At which biaxial strain in the (11-20) plane does AlGaO3 (R3c) have a density of 5.301 g/cm³, within 0.010 g/cm³? Calculations with MACE-MPA-0 in MACE provide the answer. We cannot choose the setting freely, because runs are possible only at -2, -1, 0, +1 and +2 %.

The first run, at 0 %, gives 5.160 g/cm³.

Our current result is too low. We know from physics that stretching a crystal usually lowers its density. This points to -2 % as the next setting, and the calculation gives 5.298 g/cm³.

The result therefore meets the target of 5.301 g/cm³ within the tolerance, and we end the search.